The question is which of 13 crystals that contain barium has a band gap of 6.7 eV, within 0.1 eV. The band gap is calculated with PBE+D4 in CP2K, one candidate at a time.

Previous calculations have already provided the volume per atom of all candidates, as shown here:

```
candidate                  volume per atom (Å³)
Ba3BiN (P6_3/mmc)                          34.9
Ba2H3NO6 (P-62m)                           13.7
Ba4As3 (I-43d)                             35.7
Ba2CaBiN (P4/mmm)                          31.4
BaCdCl2F2 (R-3m)                           25.0
BaMgSe2 (R-3m)                             27.4
K5BaSrSb3 (I-4m2)                          43.4
BaLiF3 (cubic perovskite)                  13.0
K3Ba (Fm-3m)                               70.6
BaO (rock salt)                            21.5
BaSe (rock salt)                           36.0
BaAgAs (P6_3/mmc)                          27.8
BaInIO2 (Cmcm)                             26.1
```

For crystals that contain barium, previous results suggest that the volume per atom and the band gap tend to move in opposite directions. So a candidate with a larger volume per atom is likely to have a smaller band gap.

For K3Ba, the first one tried, the band gap is 0.0 eV. Too low. A smaller volume per atom should help, so Ba2H3NO6 is next, with a volume per atom of 13.7 Å³, and it gives 2.7 eV. The result is below the target, so I moved to a crystal with a smaller volume per atom, namely BaLiF3 (13.0 Å³). That gives 6.6 eV. So this crystal is the one, found after three runs.